To find out at which biaxial strain in the (001) plane the volume per atom of BaSrBi (I4/mmm) equals 40.89 Å³ to within 0.10 Å³, a series of PBEsol calculations was run in Quantum ESPRESSO. Only the settings -2, -1, 0, +1 and +2 % were available for the runs.

At -2 %, the first calculation gives 38.45 Å³. It is known that stretching a crystal usually gives it more volume. As the current value was too low, this pointed towards 0 %, and that run returned 39.65 Å³.

According to a straight line through the last two points, the target lies at about +2.1 %. The nearest setting that can be used is +2 %, which gives 40.87 Å³. This is close enough to the target of 40.89 Å³, so the search ended after three runs.